Adjusting the shear strain between [110] and [001] until Ti4PdPt3Sn4 (P-43m) has the wanted band gap

The question is at which shear strain between [110] and [001] the band gap of Ti4PdPt3Sn4 (P-43m) reaches 0.79 eV, within 0.01 eV. I answer it with SCAN calculations in VASP. For the structures, I rely on relaxations done with r2SCAN before the present calculations. Keep in mind that the setup allows 0, +2.25, +4.5 and +6.75 % and nothing else.

My first run is at 0 %. It gives 0.92 eV.

The first run was made at an extreme of the available settings, and the value obtained was too high. Only the settings on one side therefore remain, and +4.5 % is taken next. It gives 0.79 eV. This meets the target 0.79 eV within the tolerance, so no further runs are needed.